At which share of Cd replaced by Mg does the longitudinal speed of sound of CdS (zinc blende) come to 5.1 km/s, within 0.1 km/s? We determine this with PBEsol in VASP 6.6.1. Calculations are possible at 0, 25, 50, 75 and 100 % and at no intermediate or further settings.

We start at 75 % and obtain 5.4 km/s. The value is too high. With only one run we cannot tell the direction, so we try 50 % as well and obtain 4.9 km/s. Neither 50 % nor 75 % gives a result within the tolerance, although the target of 5.1 km/s lies between them and no setting exists in between. The nearest result belongs to 50 %, with 4.9 km/s, and a straight line through both results meets the target at approximately 60 %.